Finding the pressure that gives Ti2TaVSi4 (Pmm2) a chosen lattice parameter c

We want the pressure that brings the lattice parameter c of Ti2TaVSi4 (Pmm2) to 4.42 Å, to within 0.02 Å. Calculations with PET-MAD-S 1.6 in UPET 0.3.1 are used to find it. Runs are limited to 0, 4, 8, 12 and 16 GPa, and no other setting can be chosen.

A first run at 0 GPa yields 4.50 Å.

The next run uses 4 GPa. It was chosen because the value so far is too high and because pressure usually shortens the lattice parameters. The result is 4.42 Å.

This meets the target within the tolerance, and the search is complete after two runs.